Selecting among crystals that contain titanium by formation energy

Among 13 crystals that contain titanium, one is to be found whose formation energy equals -1.460 eV/atom within a tolerance of 0.040 eV/atom. The candidates are calculated one after another, with PBE+D3(BJ) in VASP. For each candidate, the mean nearest-neighbour distance has been calculated previously. These values are collected in the table.

```
candidate            mean nearest-neighbour distance (Å)
HfTiCl8 (P-1)                                       2.32
HfTiF8 (P2)                                         1.88
Ti5Se8S2 (P-3m1)                                    2.50
TiIrBr6 (C2)                                        2.51
Ti3W2MoSe12 (P-62m)                                 2.54
ZrTiAs2Br2 (P2/m)                                   2.59
TiMoTeSe3 (P3m1)                                    2.57
TiSnI8 (P2)                                         2.74
HfTiSe2S2 (Pm)                                      2.49
TiNiCl6 (R3)                                        2.35
TiNbW2Se8 (P3m1)                                    2.55
TiCdCl6 (C2)                                        2.39
Ti2TaSnSe8 (P2/m)                                   2.58
```

Among crystals that contain titanium, a larger mean nearest-neighbour distance has mostly been found to go with a higher formation energy. The choice of candidates is guided accordingly.

The first candidate is TiMoTeSe3, and its formation energy is found to be -0.725 eV/atom. This is too high, so a crystal with a smaller mean nearest-neighbour distance is taken next: TiCdCl6, whose mean nearest-neighbour distance is 2.39 Å. It gives -1.444 eV/atom. This result is within the tolerance of the target, so the search among the crystals is complete.